Finding the pressure that gives ScSb (rock salt) a wanted Drude plasma energy

Calculations with PBEsol in the unnamed code are used to determine the pressure at which the Drude plasma energy of ScSb (rock salt) comes to 3.21 eV, within a tolerance of 0.01 eV. A run is possible at each of 0, 1.5, 3 and 6 GPa, and these are the only settings we can use.

The search opens with a run at 0 GPa, and the result is 3.05 eV. The first run already used a setting at one end of the available range, and its value came out too low. Only settings on one side of it are therefore left to try, so the search moves on to 1.5 GPa, which gives 3.13 eV. A straight line through the last two runs reaches the target at about 3.0 GPa. The nearest available setting is 3 GPa, and there the result is 3.21 eV. The result is close enough to the target value of 3.21 eV to fall within the tolerance, and the search is complete after three runs.